### Finding a crystal with a chosen band gap among crystals that contain lithium

Which of 10 crystals that contain lithium has a band gap of 4.92 eV, within 0.20 eV? I calculate the band gap candidate by candidate with mBJ in VASP. For the structures, I used those obtained earlier by relaxation with PBEsol. Known beforehand is the mean atomic mass of each candidate, as listed here:

```
candidate   structure  mean atomic mass (u)
K3LiGe4          Pnma                    52
NaLiBi2O6          R3                    54
NaLiMgGeO4         Cm                    24
Li2Sn2O5         Ccc2                    37
LiBiO3           R-3c                    53
Li2H2SeO5        P2_1                    17
LiGaS2           P3m1                    35
Li2Si2O5       I4_1/a                    17
Li2ZrTeO6          R3                    33
LiGaSe2         I-42d                    59
```

For crystals that contain lithium, earlier results show the mean atomic mass and the band gap mostly moving in opposite directions: a higher mean atomic mass, a smaller band gap. I choose the candidates with this in mind.

1. Run 1: LiBiO3, with a band gap of 1.31 eV.
2. The value is below the target. I move to Li2ZrTeO6, whose mean atomic mass is lower (33 u), and obtain 4.06 eV.
3. A straight line through the last two results puts the target at a mean atomic mass of about 27 u. Among the remaining candidates, NaLiMgGeO4 comes nearest (24 u). It gives 5.38 eV.

Outcome: no crystal found. The window for the mean atomic mass set by the results and the search rule runs from 24 u to 33 u, and I have no untried candidate inside it. Closest result: NaLiMgGeO4, 5.38 eV.